At what biaxial strain in the (0001) plane does Co6WMo (P-6m2) get a density of 11.77 g/cm³, within 0.02 g/cm³? Calculations with PBEsol in VASP 6.6.1 answer that. Settings other than -1, -0.5, 0, +0.5 and +1 % could not be run, so only those values are covered.

A first run at 0 % yields 11.85 g/cm³.

So far the result is too high, and stretching a crystal usually lowers its density. That points to +0.5 %, and running it gave 11.77 g/cm³.

That matches 11.77 g/cm³ within tolerance, so the search is done.